Screening crystals of four elements for a given band gap

Search over 11 crystals of four elements for a band gap of 1.528 eV, within 0.100 eV. Method: TPSS. Program: Quantum ESPRESSO 7.5. One candidate per run. Structures were relaxed with PBEsol before these calculations. The mean atomic mass of each candidate is already known:

```json
[
  {"candidate": "Ba2HfTiO6", "structure": "Amm2", "mean atomic mass (u)": 60},
  {"candidate": "NbCoRuMo", "structure": "Pmmm", "mean atomic mass (u)": 87},
  {"candidate": "RbAu3PBr", "structure": "P3m1", "mean atomic mass (u)": 131},
  {"candidate": "Ba2TiMnO6", "structure": "P4/mmm", "mean atomic mass (u)": 47},
  {"candidate": "Li6HS2Cl", "structure": "C2", "mean atomic mass (u)": 14},
  {"candidate": "BaSrTi2O6", "structure": "Fm-3m", "mean atomic mass (u)": 42},
  {"candidate": "Sr2CaWO6", "structure": "Pmmn", "mean atomic mass (u)": 50},
  {"candidate": "MgCdHg4O6", "structure": "P3m1", "mean atomic mass (u)": 86},
  {"candidate": "YScAl2O6", "structure": "P4/mmm", "mean atomic mass (u)": 28},
  {"candidate": "Cs2TiBr3Cl3", "structure": "R3m", "mean atomic mass (u)": 73},
  {"candidate": "CoRuWMo", "structure": "Pmmm", "mean atomic mass (u)": 110}
]
```

For crystals of four elements, earlier results indicate that the band gap is mostly smaller where the mean atomic mass is higher. The search uses this to decide which candidate to try.

1. The search starts with Ba2HfTiO6. The result is 3.000 eV.
2. That is too high. So the next candidate has a higher mean atomic mass: NbCoRuMo, with 87 u. It gives 0.000 eV.
3. By a straight line through the two latest results, the target lies near a mean atomic mass of 73 u. Cs2TiBr3Cl3 is closest among the rest, at 73 u, and gives 1.847 eV.
4. A linear estimate from the last two results gives a mean atomic mass of about 75 u. The nearest candidate left is MgCdHg4O6 (86 u). Result: 0.000 eV.

Status: no match. Expected mean atomic mass range: 73 u to 86 u, from the results so far and the search rule. Untried candidates in this range: none. Closest result: Cs2TiBr3Cl3, with 1.847 eV.